Using SevenNet with SevenNet-0, we search for the strain along [001] under uniaxial stress at which Sc3InN4 (Cmmm) reaches a uniaxial stress of −5.0 GPa, within 0.5 GPa. Calculations are available only at the following settings: -2, -1, +1 and +2 %.

We start at +2 % and obtain 4.9 GPa. The value so far is too high. Since more stretching needs more tensile stress, the next setting should lie on the side this indicates, so we try −1 %. It gives −2.6 GPa. Taking the last two runs and joining them with a straight line, we expect the target at roughly −2.0 %. The closest available setting, −2 %, gives −5.3 GPa. The search therefore ends after three runs, since the result is within the tolerance.